Silver-doped crystals screened for a target change in volume per atom

We search 9 silver-doped crystals for one whose change in volume per atom equals 1.838 % within 0.200 %. Each candidate requires a calculation with MACE-MPA-0, carried out in MACE.

Earlier calculations give the distance to the site's neighbours for each candidate, as shown below.

```
candidate   crystal structure                      defect  mean distance to neighbours (Å)
Mg7Ti                   P-6m2  Ag-doped, cell of 24 atoms                           3.0899
HfSiO4                   Cmmm  Ag-doped, cell of 24 atoms                           2.1673
CaMgNi4                 F-43m  Ag-doped, cell of 24 atoms                           2.9443
CdGeAs2                 I-42d  Ag-doped, cell of 40 atoms                           2.5899
MgPb2Te2Se               P3m1  Ag-doped, cell of 24 atoms                           3.1260
In2Cu2SeS3                 C2  Ag-doped, cell of 32 atoms                           2.5624
Ta3Ru                  P4/mmm  Ag-doped, cell of 32 atoms                           2.8292
MgZnSe2                 I-42d  Ag-doped, cell of 32 atoms                           2.6515
MgSiO3                   C2/m  Ag-doped, cell of 30 atoms                           2.4068
```

Since earlier results for silver-doped crystals show that a larger distance to the site's neighbours mostly comes with a smaller change in volume per atom, the candidates are chosen with this in mind. For Ag-doped HfSiO4, taken first, the result is 6.059 %. Too high. We move to a larger distance to the site's neighbours and take Ag-doped MgZnSe2, whose distance to the site's neighbours is 2.6515 Å. The result is 1.000 %. A linear estimate from the last two results suggests a distance to the site's neighbours of about 2.5713 Å. The closest remaining candidate is Ag-doped In2Cu2SeS3, at 2.5624 Å, which yields 1.771 %. This crystal is therefore the one that was sought, and the search ends here.